**Screening sheets that contain selenium for a target interlayer binding energy**

To find a crystal among 8 sheets that contain selenium with an interlayer binding energy of 0.1660 J/m² (within 0.0070 J/m²), candidates were calculated one after another at the r2SCAN+D3(BJ) level using GPAW 26.7.0.

For each candidate, the table below gives the layer spacing obtained in earlier calculations.

| candidate | form | layer spacing (Å) |
|---|---|---|
| GeSe2 | parallel, Se over a deeper Se | 6.21 |
| HfSeS | parallel, Se over Hf | 6.20 |
| GaInSeS | turned 180°, Se over In | 8.15 |
| HfTeSe | parallel, Se over Se | 6.52 |
| In2SeS | turned 180°, S over Se | 9.04 |
| Bi2Te2Se | turned 180°, Te over Se | 11.25 |
| TiSe2 | parallel, Se over Ti | 6.26 |
| Ga2TeSe | turned 180°, Se over Te | 8.97 |

Since earlier results for sheets that contain selenium show that a larger layer spacing mostly goes with a lower interlayer binding energy, the candidates are chosen with this in mind.

Calculated first, In2SeS has an interlayer binding energy of 0.1521 J/m². The value lies below the target, and the next candidate, Ga2TeSe, has a smaller layer spacing of 8.97 Å. It yields 0.1543 J/m². Being too low, this led us to a candidate with a smaller layer spacing, namely GaInSeS (8.15 Å), for which the calculation gives 0.2523 J/m². The search therefore concludes without finding a suitable crystal. According to the guiding rule and the values obtained so far, the layer spacing of the wanted crystal should lie between 8.15 Å and 8.97 Å, but every untried candidate lies outside this window. The nearest value, 0.1543 J/m², was found for Ga2TeSe.